Runs with PBEsol in VASP 6.6.1 determine at which share of Sc replaced by Lu the volume per atom of YSc3O6 (R3) equals 13.17 Å³, within 0.10 Å³. Our setup supports runs at 0, 33.3, 66.7 and 100 % only.

A first run at 0 % returns 12.52 Å³. An extreme setting gives the first value, and that value is too low. The search therefore continues on the one remaining side with 33.3 %, which returns 13.18 Å³. The result matches the target of 13.17 Å³ within the tolerance, and the search stops after two runs. Interpolated between the runs, exactly 13.17 Å³ lies at roughly 32.8 %.